The task is to find, among 11 crystals that contain aluminium, one with a phonon-limited resistivity at 300 K of 35.8 μΩ cm, within 1.0 μΩ cm. Candidates are calculated one by one with r2SCAN in the unnamed plane-wave code.

Earlier calculations give the Drude plasma energy for each candidate. The values are listed below.

```
candidate   structure  Drude plasma energy (eV)
Al3CuRu2       P4/mmm                      5.25
ZrAl3      Cu3Au type                      6.80
Al3CoNiRu        P3m1                      4.19
Ti2AlMo       Heusler                      3.55
SrAlSi          P-6m2                      4.00
AlCu             R-3m                      8.17
Al2RhIr        P4/mmm                      4.50
Al3Rh      Cu3Au type                      5.48
AlGa2Co2        P-3m1                      4.87
Hf2AlC           R-3m                      4.29
Al2NiRu       Heusler                      4.86
```

Earlier work on crystals that contain aluminium links Drude plasma energy to phonon-limited resistivity at 300 K. A higher Drude plasma energy mostly comes with a lower phonon-limited resistivity at 300 K. The choice of candidates follows this. First comes ZrAl3. The calculated phonon-limited resistivity at 300 K is 10.0 μΩ cm. Below target. We move to a lower Drude plasma energy and calculate Al2RhIr, at 4.50 eV. This gives 5.5 μΩ cm. The result for Al2RhIr moved away from the target, against the rule of thumb. So the Drude plasma energy is not all that counts. The search continues. Since the result is too low, the next choice is Ti2AlMo, with a lower Drude plasma energy of 3.55 eV. The calculation gives 35.4 μΩ cm. This crystal meets the target. No further candidates are needed.